## Adjusting the biaxial strain in the (001) plane to set the mean nearest-neighbour distance of ErNbO4 (I-4m2)

Calculations at the PBEsol level in the unnamed code were used to locate the biaxial strain in the (001) plane at which ErNbO4 (I-4m2) attains a mean nearest-neighbour distance of 2.0147 Å, to within 0.0008 Å. Runs can be carried out only at -2, -1, 0, +1 and +2 %, with no intermediate settings.

Starting at 0 %, we obtain 2.0050 Å. So far the value is too low. It is known that stretching a crystal usually moves its atoms apart, and the search therefore continues with +2 %, for which we obtain 2.0145 Å. The result lies close enough to 2.0147 Å to fall within the tolerance, and no further runs are needed.